Search among 12 point defects in crystals that contain sulfur for a change in volume per atom of 3.0 %, within 0.3 %. Method: LAK in VASP 6.6.1, one candidate per run.

Previously calculated distances to the site's neighbours of the candidates are as follows.

```
candidate  crystal structure                                           defect  mean distance to neighbours (Å)
Cd3SeS2                P-3m1                                           25% Bi                           3.2609
ZnHgSeS                   Cm  25% Au, −3% biaxial strain in the (10-10) plane                           2.5703
LaCuSO                  Cmme  25% Mg, +0.5% biaxial strain in the (110) plane                           2.4281
ScS                rock salt                                         12.5% Se                           2.8009
ZnS              zinc blende                                         12.5% Au                           2.4757
ZnCd2SeS2               Imm2                                           25% In                           2.6447
SnS2                   Fd-3m                                           25% Mg                           2.6047
Mg4TeS3                 P3m1                        I-doped, cell of 32 atoms                           3.0495
Cd4Se3S                P-43m                       Br-doped, cell of 32 atoms                           2.9688
Zr2CS               P6_3/mmc                                           25% Hf                           2.2955
MnCu2SnS4              I-42m                                           25% Br                           2.7840
PdS                   P4_2/m                                         6.25% Au                           2.4011
```

Among point defects in crystals that contain sulfur, a larger distance to the site's neighbours mostly goes with a larger change in volume per atom, according to earlier results. The search uses this. Candidate 1, SnS2 with 25% Mg: change in volume per atom -0.5 %. The value is too low. Br-doped Cd4Se3S, with a larger distance to the site's neighbours of 2.9688 Å, comes next and gives 2.8 %. This crystal matches the target of 3.0 %. The search ends after two runs.